For WS2 (single layer), the biaxial strain in its plane is varied until the mean nearest-neighbour distance reaches 2.4330 Å, within 0.0008 Å. Each value comes from PBE in GPAW 26.7.0. Only the settings -2, -1, 0, +1 and +2 % are available for runs.

A first run at +2 % yields 2.4352 Å.

So far the result is too high. It is known that stretching a crystal usually moves its atoms apart, so 0 % is the next setting to try. It gives 2.4270 Å.

A straight line through the last two runs reaches the target at about +1.5 %. The nearest available setting is +1 %, which gives 2.4325 Å.

With this result inside the tolerance, the search is complete.